**Picking one of the crystals of space group Pm by its effective electron mass**

This section searches 10 crystals of space group Pm for one with an effective electron mass of 0.10 mₑ. A deviation of 0.02 mₑ is allowed. Each candidate is calculated separately with PBEsol in SIESTA. The table below lists the band gap of each candidate. These values come from earlier calculations.

| candidate | band gap (eV) |
|---|---|
| Zn3CdO4 | 0.4 |
| ScAlGa2N4 | 2.8 |
| CsNaH2O2 | 2.5 |
| KNaH2O2 | 2.8 |
| Al2Ga4SbP5 | 0.6 |
| SiGeSnN4 | 1.5 |
| RbNaH2O2 | 2.5 |
| Li2SeC2SN2 | 4.1 |
| ScAl2InN4 | 2.1 |
| Cd4TeSe2S | 0.5 |

The choice of candidate follows earlier results. For crystals of space group Pm, the band gap and the effective electron mass mostly rise together.

1. For the first run, I chose RbNaH2O2. Its calculated effective electron mass is 0.49 mₑ.
2. The last result is above the target. So I looked for a smaller band gap. SiGeSnN4 has a band gap of 1.5 eV and gives 0.28 mₑ.
3. The last two results define a straight line. On this line, the target lies at a band gap of about 0.6 eV. The next candidate is Al2Ga4SbP5, with 0.6 eV. It gives 0.15 mₑ.
4. The value lies above the target. A crystal with a smaller band gap is therefore next. This is Zn3CdO4, at 0.4 eV. The result is 0.09 mₑ.

This crystal meets the target. No further candidates need to be checked.